The task is to find the biaxial strain in the (001) plane at which the volume per atom of Pt (fcc) reaches 15.215 Å³, within 0.020 Å³. Each run is a PBEsol calculation in the unnamed plane-wave code. Runs are available only at the following settings: -1.2, 0, +1.2 and +2.4 %.

The search starts at 0 %, where the result is 15.034 Å³. It is known that stretching a crystal usually gives it more volume. As the value so far is too low, +1.2 % is the appropriate next setting. It yields 15.142 Å³. A straight line through the last two runs reaches the target at about +2.0 %. The nearest available setting is +2.4 %, which gives 15.226 Å³. That lies within the tolerance, which ends the search.